Among 9 crystals that contain silver, a crystal is sought whose band gap is 1.61 eV, to within 0.08 eV. For this purpose the band gap is calculated candidate by candidate with OFR2 using VASP 6.6.1.

The candidates are listed below together with their mean atomic mass, which is already known.

| candidate | mean atomic mass (u) |
|---|---|
| AlGaAg2S4 (I-4) | 55.09 |
| MnAg2Sn (Heusler) | 97.35 |
| AlAgO2 (P6_3/mmc) | 41.71 |
| CuAgHgSnTe4 (C2) | 125.14 |
| AlAgS2 (I-42d) | 49.74 |
| GaAgO2 (P6_3/mmc) | 52.40 |
| Zr3Al3Ag2Pd (P-62m) | 75.20 |
| AlAgS2 (P3m1) | 49.74 |
| Ag5Pt3 (R-3m) | 140.57 |

The selection makes use of the observation, from earlier results for crystals that contain silver, that a higher mean atomic mass is mostly accompanied by a smaller band gap.

A value of 0.75 eV results for GaAgO2, the first candidate. To raise the result, a crystal with a lower mean atomic mass is required, and AlAgO2, with 41.71 u, is selected. It gives 1.62 eV. This crystal is therefore the one that was sought, and the search ends.